To find a crystal with a Debye temperature of 238.66 K (tolerance 9.00 K) among 12 crystals of space group C2 that contain arsenic, we calculated candidates individually with PBEsol in VASP. Below, the candidates are listed together with their volume per atom, taken from earlier calculations.

| candidate | volume per atom (Å³) |
|---|---|
| Ga3AsP2O12 | 13.26 |
| Ta4As3P | 16.67 |
| Al6Sb2AsP3 | 23.55 |
| Zn2Si2AsP3 | 19.35 |
| Ta4AsP3 | 15.86 |
| Zn2Si2As3P | 20.67 |
| MgZnSi2Sb2As2 | 25.33 |
| AlIn3Sb2As2 | 29.80 |
| Cd2Si2SbAs3 | 25.19 |
| B3AsO6 | 10.93 |
| PdPtAs4 | 19.46 |
| Cd2As3P | 23.88 |

The choice of the next candidate was based on earlier results for crystals of space group C2 that contain arsenic, in which a larger volume per atom mostly accompanies a lower Debye temperature. For Zn2Si2AsP3, the first candidate, the calculated Debye temperature is 456.78 K. Being too high, the value calls for a larger volume per atom. For AlIn3Sb2As2, with 29.80 Å³, the result is 232.91 K. With this result within the tolerance, the crystal meets the target of 238.66 K, and no further candidates were examined.